Matching a chosen density within crystals that contain aluminium

The search covers 8 crystals that contain aluminium, looking for a density of 3.3 g/cm³ give or take 0.2 g/cm³. Each candidate is calculated in turn, with MACE-MPA-0 in MACE.

Known in advance for every candidate is its mean atomic mass, given here.

```
candidate         structure  mean atomic mass (u)
AlFeF5                 Immm                    25
Lu2YAlO6               I4/m                    56
Al3P2N                 Imm2                    26
Ti4AlN3            P6_3/mmc                    33
Y2Sc4Al3GaIn2N12         C2                    38
Al3SbP2                P3m1                    44
Al2Co                  P2/m                    38
AlInIr6              P4/mmm                   162
```

Earlier results suggest a rule for crystals that contain aluminium. Those with a higher mean atomic mass mostly show a higher density, and the next candidate is picked accordingly.

1. The first candidate is Lu2YAlO6, with a density of 7.7 g/cm³.
2. Since the value is too high, AlFeF5 is chosen for its lower mean atomic mass of 25 u. Its result is 3.4 g/cm³.

This is the crystal in question, and the search ends.